The question addressed is which of 9 films that contain tellurium has an electron affinity of 4.14 eV, within 0.03 eV. The electron affinity is calculated one candidate at a time with WC in GPAW 26.7.0. Relaxation of the crystal structures was carried out earlier with PBEsol. For each candidate, the band gap has been determined in earlier calculations. These values are collected in the table below.

<table>
<tr><th>candidate</th><th>crystal structure</th><th>film</th><th>band gap (eV)</th></tr>
<tr><td>TeO2(101)</td><td>P4_12_12</td><td>8.1 Å</td><td>2.2</td></tr>
<tr><td>SnPbTe2(11-20)</td><td>R-3m</td><td>4.5 Å</td><td>0.9</td></tr>
<tr><td>Sb4Te5Se(010)</td><td>C2/m</td><td>4.2 Å</td><td>1.1</td></tr>
<tr><td>Mg3HgTe2S2(11-20)</td><td>P3m1</td><td>4.3 Å</td><td>2.8</td></tr>
<tr><td>Sb4Te3Se3(010)</td><td>C2/m</td><td>4.1 Å</td><td>1.3</td></tr>
<tr><td>Ge3TeSeS(11-20)</td><td>P3m1</td><td>5.9 Å</td><td>0.6</td></tr>
<tr><td>Na3PTeS3(001)</td><td>–</td><td>14 Å, Te at the surface</td><td>1.6</td></tr>
<tr><td>Ga10Hg5Te4Se6(010)</td><td>–</td><td>9 Å, Te at the surface</td><td>0.5</td></tr>
<tr><td>CdTe(10-10)</td><td>wurtzite</td><td>15.8 Å</td><td>1.1</td></tr>
</table>

For films that contain tellurium, it is known from earlier results that a larger band gap mostly goes with a smaller electron affinity. Candidates are chosen with this in mind.

A first calculation was made for Ga10Hg5Te4Se6(010), giving 4.21 eV. That is too high, so the next candidate should have a larger band gap: SnPbTe2(11-20), with a band gap of 0.9 eV. It gives 3.54 eV. A straight line through the last two results puts the target at a band gap of about 0.5 eV. Of the remaining candidates, Ge3TeSeS(11-20) comes nearest (0.6 eV), and it gave 4.12 eV. The result matches the target, 4.14 eV, and this crystal is accepted. The search is completed after three runs.